For Mg3P2 (P-3m1), the in-plane stress should reach 0.8 GPa, give or take 0.2 GPa. The setting varied is the biaxial strain in the (0001) plane, and each run uses PBEsol in Quantum ESPRESSO. Runs are available only at the following settings: -1, -0.5, +0.5 and +1 %.

The first calculation is done at −0.5 % and comes out at −0.8 GPa. At this point the value is too low. We know that more stretching needs more tensile stress. Following that, the next choice is +1 %, and the result is 1.4 GPa. Drawing a straight line through the last two results puts the target near +0.59 %. The closest setting on offer is +0.5 %, and it gives 0.7 GPa. That falls within the tolerance, which completes the search in three runs.